To find a crystal among 13 crystals of space group P3m1 with a maximum zone-centre phonon frequency without LO shift of 654.92 cm⁻¹ (within 20.00 cm⁻¹), candidates were calculated one after another at the PET-MAD-S 1.6 level using UPET 0.3.1. The following table collects the bulk moduli of the candidates, which are known from earlier calculations.

| candidate | bulk modulus (GPa) |
|---|---|
| Ta2Nb5VN8 | 225.9 |
| VW3CN3 | 314.1 |
| ScAl2Ga3N6 | 184.8 |
| GaAgTeSe | 45.1 |
| InCuAuSn | 80.4 |
| Zn3HgTe2Se2 | 48.8 |
| Cu4BrCl3 | 57.9 |
| Zn2Hg4Te3S3 | 47.7 |
| Cu3SeS2 | 88.2 |
| Ti3Nb3Al2C4 | 180.0 |
| Zr2HfCN2 | 209.0 |
| Zn6BeHgS8 | 73.6 |
| In2AsP | 60.5 |

Since earlier results for crystals of space group P3m1 show that a higher bulk modulus mostly goes with a higher maximum zone-centre phonon frequency without LO shift, the candidates are chosen with this in mind.

The first candidate is ScAl2Ga3N6, with a calculated maximum zone-centre phonon frequency without LO shift of 826.22 cm⁻¹.

The value lies above the target, and the next candidate, Cu3SeS2, has a lower bulk modulus of 88.2 GPa. It yields 329.03 cm⁻¹.

A linear estimate from the last two results places the target near a bulk modulus of 151.5 GPa. The closest remaining candidate is Ti3Nb3Al2C4, with 180.0 GPa. It gives 666.08 cm⁻¹.

This crystal is therefore the one that was looked for, and the search ends after three runs.